### Identification of a crystal with a specified shear modulus among crystals of space group Pm

MACE-MPA-0 calculations in MACE are used to identify, among 14 crystals of space group Pm, a crystal whose shear modulus equals 17.6 GPa within 4.0 GPa. One candidate is calculated at a time.

Values of the volume per atom from earlier calculations are given below for all candidates.

| candidate | volume per atom (Å³) |
|---|---|
| MgZn2HgO4 | 13.70 |
| Ce2LuYO6 | 14.41 |
| NbV2CN2 | 10.48 |
| TaNbVN3 | 10.29 |
| CoNi2IrGe4 | 14.22 |
| Zr3MoSi4 | 16.80 |
| FeCo2NiB4 | 7.80 |
| MnFe2Ni6Pd3 | 12.57 |
| Si5Sn | 22.74 |
| CoPt5Si2Ge | 14.54 |
| CoNi5Pd2Si8 | 12.68 |
| TiNiPdPtSi4 | 14.49 |
| Zn3HgTe2Se2 | 28.22 |
| In6As4PN | 26.34 |

In previous results for crystals of space group Pm, the volume per atom and the shear modulus tend to move in opposite directions, so a larger volume per atom is taken to indicate a lower shear modulus when candidates are selected.

A value of 29.7 GPa is obtained for MgZn2HgO4, the first candidate. Since this result is too high, a crystal with a larger volume per atom is selected next: Zr3MoSi4, with 16.80 Å³, which gives 94.6 GPa. The value obtained for Zr3MoSi4 does not follow the expected trend, suggesting that factors other than volume per atom play a role. Further candidates are calculated. As the result is too high, Zn3HgTe2Se2 is calculated next, its volume per atom of 28.22 Å³ being larger. It yields 19.4 GPa. The search ends with Zn3HgTe2Se2, whose value of 19.4 GPa lies within the tolerance. Three runs were performed in total.